### Setting the volume per atom of TiSi3O8 (P3m1) by adjusting the share of Si replaced by Sn

Using PBEsol as run in VASP 6.6.1, calculations are performed for TiSi3O8 (P3m1) at several values of the share of Si replaced by Sn until its volume per atom lies within 0.40 Å³ of 18.73 Å³. It should be kept in mind that the runs are restricted to the settings 0, 33.3, 66.7 and 100 %.

The search begins at 100 %, where the result is 27.67 Å³. The search began at one of the two extreme settings, and the value obtained there was too high. This leaves only the settings on a single side as options, and 66.7 % was run next. It gave 24.37 Å³. A linear estimate from the last two points puts the target at roughly 10 %. The next run is therefore made at 0 %, the nearest available setting, and gives 18.76 Å³. This result lies close enough to the target, so no further runs are needed.